This example shows how to search for the pressure that brings the phonon-limited resistivity at 300 K of PdTe (NiAs type) to 20.9 μΩ cm, within 0.1 μΩ cm. Each run is a PBEsol calculation in the unnamed plane-wave code. We are limited to a fixed set of settings here, namely 0, 1, 2 and 3 GPa, so no other values can be chosen.

Starting at 0 GPa, we obtain 21.6 μΩ cm. Our first run sat at one end of the range of settings, and the value it gave was too high. The only way forward is towards the other end, so we try 2 GPa next and obtain 20.8 μΩ cm. This is near enough to 20.9 μΩ cm, so we stop after two runs. If we interpolate between runs, the value would be exactly 20.9 μΩ cm at roughly 1.75 GPa.